This section determines, by MACE-MPA-0 calculations in MACE, the biaxial strain in the (10-10) plane that brings the strain normal to the plane of SnPb (R-3m) to -1.803 % within 0.400 %. The set of permitted settings is restricted to -3, -1.5, +1.5 and +3 %.

A first calculation at +3 % returns -3.642 %.
It is known that a crystal that is stretched in a plane usually gets thinner across it. With the present value too low, the next run uses -1.5 % and gives 2.067 %.
A straight line through the two most recent runs puts the target at roughly +1.6 %. The next run uses +1.5 %, the closest possible setting, and yields -1.864 %.
The result lies within the tolerance, so the search ends here.